## Choosing the pressure at which Nb2SiC (Pmmn) attains a required mean nearest-neighbour distance

For Nb2SiC (Pmmn), which pressure gives a mean nearest-neighbour distance of 2.227 Å, within 0.002 Å? We answer this with calculations in CP2K, using PBE. The choice of settings is limited to 0, 3, 6 and 12 GPa, and no further values can be calculated.

Starting at 0 GPa, we obtain 2.259 Å. So far the result is too high. Given that pressure usually brings the atoms closer together, the setting on the side indicated is 6 GPa, and it yields 2.242 Å.

A linear estimate from the last two runs puts the target at roughly 11.3 GPa. We therefore run at 12 GPa, the closest available setting, and obtain 2.228 Å. Since this is close enough to 2.227 Å, the search ends at this point.